The aim is to find the biaxial strain in the (111) plane at which InP (zinc blende) has a band gap of 0.92 eV, to within 0.01 eV. Each run uses G0W0@PBE in VASP. Relaxation of the structures was done separately, with PBEsol, before the present calculations. Results can be obtained at -0.75, 0, +0.75 and +1.5 %, but not at intermediate settings.

The first run, at 0 %, gives 1.17 eV.

A second point is needed, as the first is too high and says nothing about the trend. At +1.5 % the value is 0.92 eV.

The target was 0.92 eV. This result is within the tolerance, so no further run is needed.